We seek the strain along [11-20] under uniaxial stress at which the minimum direct gap of AlGa2SbAs2 (P3m1) reaches 0.52 eV within 0.01 eV, using calculations with mBJ in VASP. Prior to these calculations, the structures were relaxed with r2SCAN. Runs exist for 0, +0.5, +1 and +1.5 % and for no other setting.

We start at 0 %, which gives 0.62 eV. The value from the first run, made at an extreme setting, exceeds the target. The search therefore moves to the settings on one side, starting with +1 %, which gives 0.55 eV. From a straight line through the last two results, the target lies at about +1.43 %. We run at +1.5 %, the nearest setting available, and obtain 0.52 eV. The target of 0.52 eV is thus met within tolerance, after three runs.